The task is to find which of 9 crystals that contain magnesium reaches an effective hole mass of 0.428 mₑ ±0.010 mₑ. Candidates are run one by one with LDA (VWN) in FLEUR. The structures were relaxed with PBEsol beforehand. Earlier calculations give the minimum direct gap of each candidate:

| candidate | minimum direct gap (eV) |
|---|---|
| CaMg2Bi2 (P-3m1) | 0.481 |
| CaMg2Sb2 (P-3m1) | 1.325 |
| Mg3Se2S (P3m1) | 2.448 |
| MgCd2S3 (P3m1) | 1.367 |
| MgZnSe2 (P3m1) | 1.450 |
| MgZnSe2 (R3m) | 1.440 |
| BaMg2Sb2 (P-3m1) | 1.467 |
| MgTe (wurtzite) | 2.269 |
| MgAl2C2 (P-3m1) | 2.976 |

Earlier results for crystals that contain magnesium show that a larger minimum direct gap mostly goes with a larger effective hole mass, which guides the choice here.

MgZnSe2 (R3m) goes first and gives an effective hole mass of 0.293 mₑ. Too low. A larger minimum direct gap should help, so the next candidate is MgTe, with a minimum direct gap of 2.269 eV. It gives 0.430 mₑ. That is the one, so no further candidates need to be checked.